### Screening crystals that contain zinc for a target transverse speed of sound

We look for a crystal with a transverse speed of sound of 5.0 km/s, within 0.1 km/s, among 15 crystals that contain zinc. Each candidate is calculated separately with PET-OMAD-S, using UPET 0.3.1.

Earlier calculations provide the mean nearest-neighbour distance for every candidate. These values are collected in the following table.

| candidate | mean nearest-neighbour distance (Å) |
|---|---|
| Zn5Te3Se2 (R3m) | 2.52 |
| MgZnAl4O8 (F-43m) | 1.92 |
| Zn2TeSe (R-3m) | 2.70 |
| ZnPbTe2 (R-3m) | 2.95 |
| Zn2InAgSe4 (I-42m) | 2.49 |
| Zn2Hg2SeS3 (P3m1) | 2.42 |
| MgZnAu2Pt8 (Cm) | 2.74 |
| Zn6Se5S (Cm) | 2.39 |
| MgZn2TeSe2 (P3m1) | 2.49 |
| MgZn5Te3S3 (P31m) | 2.43 |
| Zn3Cd5Te8 (Cm) | 2.70 |
| ZnCdO2 (R3m) | 2.01 |
| ZnCuAgGeS4 (I-4) | 2.30 |
| Zn3GaN4 (P-43m) | 1.94 |
| MgZn2CdTe4 (Pm) | 2.68 |

Previous work on crystals that contain zinc indicates that a larger mean nearest-neighbour distance usually accompanies a lower transverse speed of sound. This relation helps decide which candidate to try next.

The search starts with ZnCuAgGeS4. Its calculated transverse speed of sound is 2.4 km/s.

To raise the value toward the target, we move to a smaller mean nearest-neighbour distance with MgZnAl4O8, whose mean nearest-neighbour distance is 1.92 Å. Its result is 5.0 km/s.

This is the crystal the search was looking for, so no further candidates need to be checked.